In this protocol the share of W replaced by Mo is varied until the lattice parameter a of WS3 (P4/ncc), calculated with r2SCAN+D3(BJ) in VASP, matches 5.7923 Å within 0.0010 Å. Within the present set of calculations, the setting can take only the values 0, 25, 50, 75 and 100 %, and values in between are not accessible.

We begin at 75 %, where the calculation yields 5.7787 Å. This value is too low, and since a single run does not show which way to go, a second run is made at 50 %. It gives 5.7842 Å.

Moving on in the same direction, as the last step did not go far enough, we calculate at 25 % and obtain 5.7918 Å. Since this falls inside the tolerance, the search ends, after three runs in total.